Our task is to find the biaxial strain in the (0001) plane that brings the mean nearest-neighbour distance of ZnO (wurtzite) to 1.9576 Å, within 0.0010 Å. Each trial is a calculation with LDA, run in VASP. Only a fixed set of settings can be run: 0, +1.2, +2.4 and +3.6 %.

A first calculation at 0 % gives 1.9494 Å. Here the result is too low. Since stretching a crystal usually moves its atoms apart, we can tell where to look rather than guess. The next run uses +2.4 %, and it yields 1.9667 Å. A straight line through the last two runs reaches the target at about +1.1 %. The nearest available setting is +1.2 %, which gives 1.9576 Å. We are now within the tolerance, and the search is complete.